# On locating a prescribed minimum direct gap among crystals that contain aluminium

It is asked which of 10 crystals that contain aluminium has a minimum direct gap of 2.25 eV, within 0.10 eV. The minimum direct gap is calculated with HSE06 in VASP for one candidate at a time.

The volume per atom of each candidate is known from earlier calculations and is listed in the table below.

| candidate | volume per atom (Å³) |
|---|---|
| Al6SbAs4P (P3m1) | 23.446 |
| NbAlO4 (P2_12_12) | 10.089 |
| Al4Sb2AsP (Cm) | 25.204 |
| AlGa3Ag4Se8 (C2) | 24.988 |
| Al2CuAgTe4 (P1) | 29.342 |
| AlGaAg2Te4 (Pc) | 30.834 |
| LaAlAg2O4 (C2/m) | 15.013 |
| AlCuSe2 (I-42d) | 21.888 |
| AlAgSe2 (I-42d) | 24.738 |
| AlB2N3 (P-4m2) | 7.189 |

In earlier results for crystals that contain aluminium, the minimum direct gap mostly falls as the volume per atom rises, a larger volume per atom going with a smaller minimum direct gap. This trend guides the selection.

The first candidate is AlGa3Ag4Se8, for which a minimum direct gap of 1.62 eV is obtained. Since the value falls short of the target, a candidate with a smaller volume per atom is chosen, namely AlCuSe2 (21.888 Å³). The calculation yields 2.30 eV. This crystal meets the target of 2.25 eV within the tolerance and is thus the one that was sought. The search required two runs.